Which of these 11 crystals that contain barium has an effective electron mass of 0.46 mₑ, within 0.01 mₑ? I answered this with LDA (VWN) calculations in FLEUR, one candidate after another. Before these calculations I relaxed the structures with PBEsol. From earlier calculations I already have the band gap for every candidate, listed below.

```
candidate  structure  band gap (eV)
Ba2ZrPbO6     P4/mmm            0.5
Ba2BiPO6       Fm-3m            2.6
BaAlGeH         P3m1            0.7
BaSrHf2O6      Fm-3m            3.6
Ba2BiAsO6      Fm-3m            1.5
BaCuSF        P4/nmm            1.5
BaF2        fluorite            6.6
BaAgSF        P4/nmm            1.4
Ba2ZrPbO6       I4/m            2.2
BaLiAs         P-6m2            0.5
BaTiO3          P4mm            1.8
```

The choice is guided by earlier results for crystals that contain barium, where a larger band gap has mostly come with a larger effective electron mass. The first candidate is BaAgSF, and its effective electron mass comes out as 0.34 mₑ. To bring the value up I go to a larger band gap: BaSrHf2O6 at 3.6 eV gives 0.46 mₑ. The result for BaSrHf2O6 is 0.46 mₑ, which meets the target. In total I made two runs.